We search 9 films that contain indium for one with an ionisation energy of 4.71 eV to within 0.06 eV, running PBEsol+D3(BJ) calculations in SIESTA 5.4.2 one candidate at a time.

From earlier calculations we already know the mean nearest-neighbour distance of each candidate:

| candidate | crystal structure | film | mean nearest-neighbour distance (Å) |
|---|---|---|---|
| In3SbP2(010) | Imm2 | 12.9 Å | 2.5846 |
| AlIn2Sb3(100) | I-4m2 | 4.6 Å | 2.7246 |
| In2O3(0001) | R-3c | 7.2 Å | 2.0824 |
| In2SbP(110) | – | 9 Å, P at the surface | 2.6442 |
| In2SbAs(110) | – | 9 Å, As at the surface | 2.7077 |
| InSb(110) | – | 9 Å, Sb at the surface | 2.8166 |
| In2PBr(100) | Pmn2_1 | 4.1 Å | 2.6409 |
| In2S3(11-20) | R-3c | 6.6 Å | 2.5156 |
| AlInP2(11-20) | R3m | 8.1 Å | 2.3952 |

Earlier results for films that contain indium show that those with a larger mean nearest-neighbour distance mostly have a lower ionisation energy. We use this to guide the choice.

First up is In2O3(0001). Its ionisation energy is 7.26 eV. That is too high, so the next candidate should have a larger mean nearest-neighbour distance: In2SbAs(110), with 2.7077 Å. It gives 4.71 eV. That lies close enough to 4.71 eV, so this is the crystal the search was meant to find.